Screening crystals that contain zinc for a target formation energy

Calculations with SevenNet-l3i5+D3(BJ) in SevenNet are used to identify which of 10 crystals that contain zinc has a formation energy of −0.39 eV/atom, within 0.07 eV/atom. The candidates are treated one at a time.

Prior to the search, the mean atomic mass of each candidate is known. These values are given below.

\begin{tabular}{lrr}
\hline
candidate & structure & mean atomic mass (u) \\
\hline
Zn3In2S6 & P3m1 & 56.19 \\
HfZn4SiO8 & I-4 & 42.58 \\
ZnSnO2 & P2\_1/m & 54.02 \\
Zn4Cd3Se3S4 & R3m & 68.85 \\
ZnCdSe2 & R3m & 83.93 \\
MgZn2O3 & Cmc2\_1 & 33.84 \\
Mg2ZnO3 & P2\_1/m & 27.00 \\
ZnCd3Te4 & Cm & 114.13 \\
MgZnAlGa3O8 & R3m & 32.42 \\
ZnHgSe2 & R3m & 105.98 \\
\hline
\end{tabular}

Among crystals that contain zinc, a higher mean atomic mass has mostly gone with a higher formation energy in earlier results, and the search makes use of this.

1. The first candidate is MgZn2O3, whose formation energy comes out as −1.87 eV/atom.
2. With the value too low, ZnHgSe2 is chosen next for its higher mean atomic mass of 105.98 u. Its result is −0.39 eV/atom.

The result matches the target of −0.39 eV/atom, so this is the crystal that was looked for.